**Share of Se replaced by Te as a control parameter for the Poisson's ratio of ZnSe (zinc blende)**

Calculations with PBEsol in VASP are used to locate the share of Se replaced by Te at which ZnSe (zinc blende) has a Poisson's ratio of 0.3063, within 0.0007. Calculations are available only at 0, 25, 50, 75 and 100 %.

The initial run is made at 50 % and gives 0.3026.

The value falls short of the target, but one run alone does not reveal the direction to go. A second run at 25 % gives 0.3035.

Since the last step did not go far enough, the setting is advanced to 0 %, which yields 0.3067.

The result is close enough to 0.3063 to lie within the tolerance, so the search stops here.